The question: at which biaxial strain in its plane does the ionisation energy of TeI (single layer) reach 5.110 eV, within 0.005 eV? Calculations with PBE+D3 in GPAW answer it. The crystal structures were relaxed beforehand with PBEsol. Only the settings -1.5, -0.75, 0, +0.75 and +1.5 % are open to us.

The first run, at 0 %, gives 5.056 eV. This value is too low. One run does not show which way to go. So a second run is made at -0.75 %, and it gives 5.035 eV. The last two runs define a straight line. That line hits the target at roughly +1.93 %. The run at +1.5 %, the nearest setting, gives 5.110 eV. That result is close enough to the target of 5.110 eV. The search stops here.